The biaxial strain in the (001) plane at which the volume per atom of InN (zinc blende) reaches 15.09 Å³, within 0.02 Å³, was determined from PBEsol calculations performed with GPAW. The search is limited to the values -3, -2, -1 and 0 %, at which calculations can be performed.

The search was started at 0 %, where 15.43 Å³ was found.

The value obtained so far was too high. Since stretching a crystal usually gives it more volume, the search moved to −1 %, which gave 15.33 Å³.

A straight line through the last two runs reaches the target at about −3.4 %. The nearest available setting, −3 %, gave 15.09 Å³.

The target of 15.09 Å³ is thus met within the tolerance, and the search was concluded after three runs.